### Picking a crystal by its volume per atom from crystals that contain niobium

To find which of 11 crystals that contain niobium has a volume per atom of 14.62 Å³, within 0.20 Å³, we run r2SCAN calculations in GPAW 26.7.0 on one candidate at a time. We already have the mean atomic mass for all of them, as listed below.

| candidate | mean atomic mass (u) |
|---|---|
| TaNb2Ge6 (C222) | 89.17 |
| Ti3Nb3C4 (P-3m1) | 47.04 |
| NbB (rock salt) | 51.86 |
| NbSiC2 (P3m1) | 36.25 |
| TaNb (CsCl type) | 136.93 |
| NbRu3 (Cu3Au type) | 99.03 |
| TiNbMo2 (Imm2) | 83.17 |
| TiNb2N3 (P4/mmm) | 45.95 |
| NbInPb2O6 (P4/mmm) | 71.81 |
| Nb2W2Mo (Cm) | 129.89 |
| BaNaNbBiO6 (F-43m) | 55.82 |

Earlier results for crystals that contain niobium show that those with a higher mean atomic mass mostly have a larger volume per atom. We use this to guide the choice.

Starting with TiNb2N3, we get a volume per atom of 10.34 Å³. Too low. We pick a crystal with a higher mean atomic mass, NbRu3 (99.03 u), and get 14.55 Å³. That matches 14.62 Å³ closely enough, and we have found our crystal.